We look for the strain along [111] under uniaxial stress at which Al2Au (antifluorite) has a volume per atom of 18.096 Å³, within 0.008 Å³. The runs use r2SCAN in the unnamed code. Calculations exist for -1, -0.5, 0, +0.5 and +1 % and for no other settings.

First run: +0.5 %, giving 18.130 Å³.

The value so far is too high. Since stretching a crystal usually gives it more volume, the next setting is -0.5 %. It gives 18.052 Å³.

From the last two runs, a straight line hits the target at roughly +0.06 %. At 0 %, the closest setting, the result is 18.091 Å³.

This lies within the tolerance of the target. The search took three runs.